# Share of Cl replaced by Br as a control on the mean nearest-neighbour distance of TiCdCl6 (single layer)

For TiCdCl6 (single layer), the goal is a mean nearest-neighbour distance of 2.51 Å within 0.01 Å, and the share of Cl replaced by Br that gives it is sought through PBE calculations in GPAW. Only the settings 0, 16.7, 50, 83.3 and 100 % were available for the runs.

At 50 %, the first run yields 2.46 Å. This is too low, and one run does not show which way to go, so a second run is made at 83.3 %. It gives 2.51 Å. With 2.51 Å at 83.3 %, the target is met after two runs.